Target Debye temperature in crystals of space group Pm-3m

Among 9 crystals of space group Pm-3m, one with a Debye temperature of 448.8 K, within 8.0 K, is sought. The Debye temperature is obtained with PBE in CP2K 2026.2, one candidate per run. The following table gives the known mean atomic mass of each candidate.

```
candidate  mean atomic mass (u)
Ca3GeAs                    53.6
Sc3CdC                     51.9
Ca3GeN                     41.4
Na3AuO                     56.4
Ca3GeP                     44.8
YB6                        22.0
Sc3AlSi                    38.0
La3PbC                    127.2
Sc3TlN                     70.7
```

The candidates are crystals of space group Pm-3m. For such crystals of space group Pm-3m, earlier results link a higher mean atomic mass with a lower Debye temperature in most cases. The choice relies on this link. For the first candidate, Ca3GeAs, the Debye temperature comes out as 275.2 K. The result is too low, so the next candidate has a lower mean atomic mass: Sc3AlSi, at 38.0 u. It gives 448.2 K. With this result the target of 448.8 K is met, and the search stops after two runs.